**A search among crystals that contain oxygen for a given bulk modulus**

Which of 9 crystals that contain oxygen reaches a bulk modulus of 75.5 GPa within 5.0 GPa? We answer this by calculating each candidate in turn with WC in GPAW. The following table collects the volume per atom of the candidates, taken from earlier calculations.

```
candidate,structure,volume per atom (Å³)
Sr3PbO,Pm-3m,26.9
Mg3ZnO4,Pm-3m,9.5
ZrSiO4,F-43m,23.4
MgTiO3,cubic perovskite,11.0
BaO,rock salt,21.0
Ca3PbO,Pm-3m,22.2
BaGe2PbO6,Fm-3m,11.7
ZnO,rock salt,9.7
TiSiO4,F-43m,20.7
```

Earlier work on crystals that contain oxygen shows the bulk modulus mostly falling as the volume per atom rises, so candidates with a larger volume per atom are expected to have a lower bulk modulus.

We begin with Mg3ZnO4, which gives 165.3 GPa.

The result exceeds the target. We therefore pick BaO, whose volume per atom is larger at 21.0 Å³, and obtain 78.0 GPa.

It is the crystal the search is after, so no further candidate is checked.